## The biaxial strain in the (001) plane at which MnPTe3 (C2/m) attains a prescribed density

We search for the biaxial strain in the (001) plane that gives MnPTe3 (C2/m) a density of 5.94 g/cm³ within 0.01 g/cm³. The density is calculated with rev-vdW-DF2 in VASP. Only the settings -3, -2, -1 and 0 % are available for calculation.

The search starts at −2 %, which gives 6.06 g/cm³.

The search has so far given a value that is too high. We used the fact that stretching a crystal usually lowers its density to choose the next setting. That setting is 0 %. The result is 5.94 g/cm³. The target is met within the tolerance. The search ends with this run.